## Selection from sulfur-doped crystals on the basis of change in volume per atom

We require a crystal, from 9 sulfur-doped crystals, whose change in volume per atom is 0.83 % (tolerance 0.20 %). Each candidate is calculated in turn with SevenNet 0.13.0 at the SevenNet-l3i5 level. Values of distance to the site's neighbours from earlier calculations are available for all candidates and are given here.

```
candidate    crystal structure                                                            defect  mean distance to neighbours (Å)
Si3N4                   P6_3/m                                         S-doped, cell of 28 atoms                           2.1117
MgF2                    rutile                                         S-doped, cell of 24 atoms                           2.3665
Al3AsN2                   Imm2                                         S-doped, cell of 30 atoms                           2.3890
Ga3In3As2P4               P3m1                                         S-doped, cell of 36 atoms                           2.6325
Zr2HfTiO8                   P2                                         S-doped, cell of 48 atoms                           2.4870
Na9Sb2P                   Immm                                         S-doped, cell of 24 atoms                           3.4547
Nb2N                     P-31m                                         S-doped, cell of 27 atoms                           2.3504
Zr2CN                     Pmmm  S-doped, +3% biaxial strain in the (100) plane, cell of 32 atoms                           2.4935
GaInAsP                    R3m                                         S-doped, cell of 28 atoms                           2.5920
```

The selection draws on earlier results for sulfur-doped crystals, in which a larger distance to the site's neighbours has mostly been accompanied by a smaller change in volume per atom. S-doped Ga3In3As2P4 was calculated first and gives −0.45 %. This is below the target, so a crystal with a smaller distance to the site's neighbours was chosen next: S-doped Zr2HfTiO8, whose distance to the site's neighbours is 2.4870 Å. It gives 0.78 %. This crystal meets the requirement, and no further candidates need checking.